**Finding a target volume per atom among crystals that contain lutetium**

Among 11 crystals that contain lutetium, we want one whose volume per atom is 10.450 Å³, within 0.400 Å³. The volume per atom is calculated for each candidate in turn, with r2SCAN in the unnamed code. Each candidate's mean atomic mass is known beforehand and is listed here.

```
candidate          mean atomic mass (u)
Lu5Sc3Te (P-62m)                    126
Lu3N2 (R-3m)                        111
LuGa3O6 (R3)                         48
LuNbO4 (P2/c)                        55
LuAl3 (P6_3/mmc)                     64
Lu2WMoO8 (Immm)                      63
LuB2C2 (P4/mbm)                      44
LuCu2Si2 (I4/mmm)                    72
LuVO4 (I4_1/a)                       48
LuYZr2O7 (Imma)                      51
Lu3ZrSe4 (Pm-3m)                    117
```

Earlier work on crystals that contain lutetium gives a useful rule of thumb: higher mean atomic mass, mostly larger volume per atom. That is what steers the next pick.

Starting with LuYZr2O7, we get a volume per atom of 12.948 Å³.

The result is above target, so a lower mean atomic mass is called for. LuGa3O6 has 48 u and comes out at 10.520 Å³.

The search is done, since this crystal is the match. Total: two runs.